The aim is to find which of 17 crystals that contain hafnium has a mean nearest-neighbour distance of 2.69 Å, to within 0.03 Å. The mean nearest-neighbour distance is calculated for one candidate at a time with PET-OMat-S+D3(BJ) in UPET. Known values of mean atomic mass for the candidates are as follows.

| candidate | structure | mean atomic mass (u) |
|---|---|---|
| HfSe2 | CdI2 type | 112.14 |
| Li2HfWO6 | R3 | 47.22 |
| Cs4ZrHfBr12 | R-3m | 97.79 |
| HfBr4 | P-43m | 99.62 |
| Zr2Hf3SeS9 | Cm | 72.36 |
| ZrHfSe2S2 | Pm | 81.96 |
| ZrHfS4 | P2_1/m | 66.33 |
| ZrHfSn2S8 | Pm | 63.63 |
| HfSi2O6 | C222 | 36.74 |
| Hf3SnO8 | P-43m | 65.18 |
| Sm2Hf2O7 | Fd-3m | 69.97 |
| BaSrHf2O6 | P4/mmm | 67.79 |
| Hf2TiVO8 | Cm | 48.65 |
| HfTiO4 | Pmma | 48.39 |
| Zr4HfPtS12 | C2/m | 62.40 |
| Zr2HfS6 | P-31m | 61.48 |
| HfGeO4 | P-4m2 | 52.52 |

In earlier results for crystals that contain hafnium, those with a higher mean atomic mass have mostly had a larger mean nearest-neighbour distance. This trend, which holds for crystals that contain hafnium, is used to guide the choice.

The search starts with HfGeO4, which gives 1.95 Å.

The result falls short of the target, so a crystal with a higher mean atomic mass is needed. HfBr4, with 99.62 u, gives 2.45 Å.

As the result is too low, the search moves to a higher mean atomic mass, choosing HfSe2 (112.14 u). This gives 2.67 Å.

The search is complete after three runs, as this is the crystal sought.